**On the dependence of the lattice parameter a of HfMoS4 (P-6m2) on share of S replaced by Bi**

The question taken up next concerns HfMoS4 (P-6m2): which share of S replaced by Bi gives it a lattice parameter a of 3.325 Å, to within 0.004 Å? It is settled by calculations with PBE+D3(BJ) in VASP. Calculations are available at 0, 2.78, 6.25 and 25 % and at no other settings.

At 25 %, the starting point, the result is 3.398 Å.

Too high a value from the first run, made at the end of the available range, leaves only one direction open. The next run therefore uses 2.78 % and gives 3.341 Å.

Still short of the target after a step in the correct direction, the search continues at 0 %, which gives 3.324 Å.

Here the result agrees with the target of 3.325 Å to within the tolerance, and the search closes after three runs.